**Finding a crystal with a target maximum zone-centre phonon frequency without LO shift among crystals that contain zinc**

Using PBE in VASP, we compute the maximum zone-centre phonon frequency without LO shift of 17 crystals that contain zinc one by one until a candidate reaches 516.95 cm⁻¹ within 10.00 cm⁻¹.

Earlier calculations provide the bulk modulus of each candidate, listed in the following table.

| candidate | structure | bulk modulus (GPa) |
|---|---|---|
| Ca2ZnPt | Amm2 | 45 |
| Zn5Te2SeS2 | Imm2 | 55 |
| MgZn2Se2S | P-3m1 | 71 |
| MgZnIn4O8 | F-43m | 133 |
| LaZnSbSe | P4/nmm | 36 |
| ZnSnCl6 | R-3 | 24 |
| CaZnCdS3 | P3m1 | 49 |
| Mg5ZnSe6 | Cmmm | 62 |
| MgZn2HgSe4 | Pmm2 | 50 |
| MgZnSe2 | P6_3mc | 50 |
| Zn2RhRu | Heusler | 176 |
| ZnCd2Te3 | Cm | 37 |
| Mg4ZnS5 | C2/m | 77 |
| CsZn2 | cubic Laves | 13 |
| MgZnO2 | R-3m | 158 |
| RbKZn2F6 | Fm-3m | 70 |
| ZnHgSeS | Pmm2 | 54 |

Among crystals that contain zinc, earlier results indicate that the bulk modulus and the maximum zone-centre phonon frequency without LO shift mostly rise together, with a higher bulk modulus pointing to a higher maximum zone-centre phonon frequency without LO shift. This guides the search. Our first calculation, for ZnCd2Te3, gives 163.46 cm⁻¹. Since the result is too low, the next candidate has a higher bulk modulus. MgZnO2 (158 GPa) gives 521.73 cm⁻¹. This makes it the crystal sought, and the search stops here.